**Pressure as a control parameter for the lattice parameter b of PdPbS2 (Imma)**

For PdPbS2 (Imma), the pressure required to bring the lattice parameter b to 11.5104 Å, within 0.0200 Å, was established by a series of PBEsol calculations with GPAW. No runs are possible at settings other than 0, 2, 4 and 8 GPa.

A value of 11.4763 Å resulted from the initial run at 0 GPa. The first run was performed at an end of the range of settings and fell short of the target. The remaining candidates therefore lay on one side only, and the calculation was repeated with 4 GPa, giving 11.6506 Å. With the target between the values obtained at 0 GPa and 4 GPa, the setting 2 GPa was tried next, giving 11.5586 Å. The search ends without a suitable setting. The target of 11.5104 Å lies between the results for the neighbouring settings 0 GPa and 2 GPa, but neither of them is within the tolerance. The closest result, 11.4763 Å, is obtained with 0 GPa. Linear interpolation between the two results places the target at approximately 0.8 GPa.